To find the thickness of a film with (10-10) faces for which the ionisation energy of CdTe (wurtzite) equals 5.37 eV within 0.01 eV, we run a series of PBE calculations in Quantum ESPRESSO. Runs are only possible at the following settings: 4, 8.1, 12.1 and 16.2 Å.

At 12.1 Å, the starting point, the result is 5.30 eV.

The result lies below the target. To learn which way to go, we add a run at 8.1 Å, which gives 5.33 eV.

That moved toward the target without reaching it, so the next run goes further, to 4 Å, and gives 5.37 eV.

The result falls within the tolerance, which completes the search in three runs.